To find which of 8 elemental crystals has an estimated Vickers hardness of 66.7 GPa within 2.0 GPa, calculations with LDA in GPAW 26.7.0 were carried out candidate by candidate.

The following table gives the bulk modulus of the candidates, taken from earlier calculations.

```
candidate  structure  bulk modulus (GPa)
Ge            I4/mmm               67.11
Si              Cmcm               84.14
Si           diamond               96.66
C            diamond              472.01
Si            I4/mmm               88.47
C             I4/mmm              434.38
Si               R-3               88.88
Si              Ia-3               92.32
```

Earlier results for elemental crystals show that those with a higher bulk modulus mostly have a higher estimated Vickers hardness. This relation was used to guide the choice of candidates.

The calculation for Ge, taken first, gave 5.6 GPa. A crystal with a higher bulk modulus was needed after this low value, and C (I4/mmm), at 434.38 GPa, was calculated, giving 65.7 GPa. This crystal is thus the one that was looked for, and no further candidates were calculated.